### Finding a crystal with a given minimum direct gap among crystals with the rock-salt structure

The target is a minimum direct gap of 5.58 eV with a tolerance of 0.10 eV, among 10 crystals with the rock-salt structure. Calculations use LDA (VWN) in FLEUR, one candidate at a time. The crystal structures had been relaxed with PBEsol before these calculations.

Known values of mean atomic mass for all candidates:

| candidate | mean atomic mass (u) |
|---|---|
| KF | 29.0 |
| NaF | 21.0 |
| LiBr | 43.4 |
| MgS | 28.2 |
| SrO | 51.8 |
| PbTe | 167.4 |
| CsF | 76.0 |
| RbF | 52.2 |
| LiF | 13.0 |
| ZnO | 40.7 |

The choice follows a trend from earlier results for crystals with the rock-salt structure: where the mean atomic mass is higher, the minimum direct gap is mostly smaller.

The first candidate is PbTe, with a minimum direct gap of 0.62 eV. To raise the value, the next choice has a lower mean atomic mass: CsF, with 76.0 u, giving 5.53 eV. That matches the target of 5.58 eV, and the search among the crystals stops here.